Target: a density of 3.085 g/cm³, within 0.100 g/cm³. Candidates: 8 crystals that contain sulfur. I calculate them one by one with r2SCAN, in the unnamed code.

The table gives the known mean atomic mass of every candidate.

```
candidate	mean atomic mass (u)
Zr4HfS10 (R-3m)	57.6
MgCdS2 (P-4m2)	50.2
GeBi2Te2S2 (I-4m2)	115.7
ZnHg3Te2SeS (Cm)	129.2
Ag5PS4ICl (Pm)	71.7
Ba2Ti2S5O (I4/mmm)	54.7
MgPb2SeS2 (P-3m1)	97.0
Mg4Se3S5 (P1)	41.2
```

Among crystals that contain sulfur, a higher mean atomic mass has mostly gone with a higher density in earlier results. This guides my choice.

1. Starting with Ba2Ti2S5O: 4.376 g/cm³.
2. Too high. Moving to a lower mean atomic mass, the next choice is Mg4Se3S5 (41.2 u), which yields 3.099 g/cm³.

That is the crystal sought. I needed two runs to find it.